**Selecting from crystals that contain iridium by formation energy**

This search covers 8 crystals that contain iridium. It seeks a formation energy of -0.541 eV/atom (tolerance 0.080 eV/atom) and calculates it with LDA in SIESTA for one candidate at a time.

The mean nearest-neighbour distance of each candidate, known from earlier calculations:

| candidate | structure | mean nearest-neighbour distance (Å) |
|---|---|---|
| NbVIr2O8 | Pmmm | 1.9442 |
| Ir4SiGe3 | Pm | 2.4490 |
| NbIr2RuO8 | Imm2 | 1.9549 |
| IrRu | WC type | 2.6448 |
| Ni3IrSi3Ge | Pm | 2.3037 |
| RhIr | R-3m | 2.6719 |
| PdIr3 | Cu3Au type | 2.6995 |
| Cu3Ir | P6_3/mmc | 2.5334 |

Guide for crystals that contain iridium, from earlier results: a larger mean nearest-neighbour distance mostly comes with a higher formation energy. NbVIr2O8 is run first and yields -2.076 eV/atom. Too low. Next comes Ir4SiGe3, with a larger mean nearest-neighbour distance of 2.4490 Å, giving -0.391 eV/atom. The result exceeds the target, so the search moves to a smaller mean nearest-neighbour distance: Ni3IrSi3Ge (2.3037 Å) yields -0.562 eV/atom. The match to -0.541 eV/atom identifies this crystal as the one sought. Three runs were made in all.